## The thickness of a film with (001) faces at which CoPt (Pmma) reaches a target net spin moment per atom

We look for the thickness of a film with (001) faces at which the net spin moment per atom of CoPt (Pmma) reaches 1.21 μB within 0.01 μB, and answer this with PBEsol calculations in GPAW 26.7.0. The available settings are 4.6, 9.1, 13.7 and 18.2 Å, and no others.

We start at 13.7 Å and obtain 1.18 μB. To find the direction from a value that is too low, we add a run at 4.6 Å, which yields 1.30 μB. Between 4.6 Å and 13.7 Å the result passes the target, so we run at 9.1 Å next. This gives 1.21 μB. With this value inside the tolerance, no further run is needed.